### Among crystals that contain iron: finding a crystal with a given volume per atom

The task was to find a crystal with a volume per atom of 7.92 Å³, within 0.10 Å³, among 9 crystals that contain iron. Calculations used PBE in GPAW 26.7.0, one crystal after another.

The table below lists the known mean atomic mass of each candidate.

| candidate | structure | mean atomic mass (u) |
|---|---|---|
| Fe4TeS7 | R3 | 47.95 |
| LaFeTe3 | cubic perovskite | 115.51 |
| FeSi | rock salt | 41.97 |
| MnFeNiPt | Pmmm | 91.14 |
| Fe3NiB4 | Pm | 33.68 |
| SrScMnFeO6 | R3 | 33.94 |
| Fe4Ni2Cu | R-3m | 57.76 |
| Fe4SbP | P4mm | 62.69 |
| FeCoNi2 | Pmm2 | 58.04 |

We relied on a trend seen in crystals that contain iron. Where the mean atomic mass was higher, the volume per atom was mostly larger too. The next candidate was picked on that basis.

FeSi was calculated first. The volume per atom was 13.26 Å³.

The result was above the target. We chose Fe3NiB4, whose mean atomic mass was lower at 33.68 u. It gave 7.99 Å³.

This crystal met the target of 7.92 Å³. The search ended.